**HfO2 (P2_1/c): biaxial strain in the plane normal to [001] required for a specified band gap**

For HfO2 (P2_1/c), the biaxial strain in the plane normal to [001] is varied until the band gap reaches 4.50 eV within 0.03 eV. All runs use r2SCAN in the unnamed plane-wave code. Runs are available only at the following settings: -2.65, -0.62, -0.47, 0 and +3.97 %.

The initial run is made at 0 % and gives 4.59 eV. With one result too high and no direction known, the next run goes to -0.47 %. It gives 4.61 eV.

The linear estimate from the last two runs is about +2.11 %. The run at +3.97 %, the closest available setting, gives 4.44 eV. Between 0 % and +3.97 % the result passes the target of 4.50 eV, but both values stay outside the tolerance and no further setting is available. The best result is 4.44 eV, at +3.97 %. A straight line through the two results reaches the target at about +2.38 %.